Task: find the pressure at which the minimum direct gap of H17C20N2ClO4 (P1) reaches 4.935 eV, within 0.030 eV. Calculations with DD-PBE0 in the unnamed plane-wave code answer this. Geometries were taken from rVV10 relaxations done before these calculations. Runs are possible only at 0, 1.5, 3 and 4.5 GPa.

Run one: 0 GPa, giving 5.444 eV. Already at an end of the range, the first run gave a value that is too high. That leaves settings on one side only. Next is 3 GPa, which gives 5.028 eV. The change helped but did not suffice. At 4.5 GPa, further along, the value is 4.929 eV. Close enough to 4.935 eV. The search stops after three runs.